### On locating a prescribed formation energy among crystals of three elements

Among 8 crystals of three elements, a crystal is sought whose formation energy is −0.72 eV/atom, to within 0.08 eV/atom. For this purpose the formation energy is calculated candidate by candidate with r2SCAN using the unnamed code. Earlier calculations provide the volume per atom for every candidate. These values are collected in the following table.

| candidate | structure | volume per atom (Å³) |
|---|---|---|
| LiRh2Si2 | P4/mbm | 13.37 |
| Rb5Ca2As3 | I4/mmm | 36.19 |
| CoRuMo2 | P4/mmm | 13.65 |
| MgBe3O4 | I-42m | 7.93 |
| SrZnO2 | Pnma | 13.75 |
| LuAgO2 | I4_1/amd | 13.71 |
| TaGaO4 | C2/m | 12.43 |
| Zr5Nb2N7 | C2/m | 11.71 |

Among crystals of three elements, earlier results indicate that the formation energy is mostly higher where the volume per atom is larger. The candidates are selected with this in mind.

The first candidate is MgBe3O4, for which a formation energy of −2.84 eV/atom is obtained. A crystal with a larger volume per atom is needed because the last value is too low. The choice falls on SrZnO2 (volume per atom 13.75 Å³), which gives −2.32 eV/atom. Since the value falls short of the target, a candidate with a larger volume per atom is chosen, namely Rb5Ca2As3 (36.19 Å³). The calculation yields −0.73 eV/atom. After three runs, Rb5Ca2As3 is found to meet the target, with −0.73 eV/atom.